There are 11 candidates, all crystals of four elements. The goal is a mean nearest-neighbour distance of 2.414 Å, with a tolerance of 0.020 Å. Calculations use PBEsol in the unnamed plane-wave code, one crystal at a time.

The table below gives the known mean atomic mass of each candidate.

| candidate | mean atomic mass (u) |
|---|---|
| KTi2PC (P4mm) | 35.6 |
| BaNaZr2O6 (P4/mmm) | 43.9 |
| V4InAuSe8 (F-43m) | 82.0 |
| YAl2Ga2N5 (R3m) | 35.2 |
| Bi8TeSe3O8 (C2/m) | 108.2 |
| ZrHfSi2S8 (I-4m2) | 48.5 |
| ScAlBi2O6 (R3) | 58.6 |
| SrCaZr2O6 (Fm-3m) | 40.6 |
| InNiAu2Sn2 (Immm) | 134.1 |
| CsRbBi2F8 (P2/m) | 65.7 |
| V4Fe4BiSb3 (P-43m) | 83.5 |

Earlier results for crystals of four elements show a trend. Those with a higher mean atomic mass mostly have a larger mean nearest-neighbour distance. This guides the choice. The opening candidate, SrCaZr2O6, yields 2.227 Å. That is too low. The next candidate has a higher mean atomic mass: ScAlBi2O6, at 58.6 u. It gives 2.032 Å. The result for ScAlBi2O6 moved away from the target. This goes against the rule of thumb. The mean atomic mass alone does not decide the outcome. Since the result is too low, we move to Bi8TeSe3O8, whose mean atomic mass of 108.2 u is higher. Its result is 2.506 Å. Too high. V4Fe4BiSb3, with a lower mean atomic mass of 83.5 u, comes next. It yields 2.481 Å. The result exceeds the target. So the search moves to a lower mean atomic mass, picking CsRbBi2F8 (65.7 u). The result is 2.404 Å. This crystal fits the requirement. No further candidates are needed.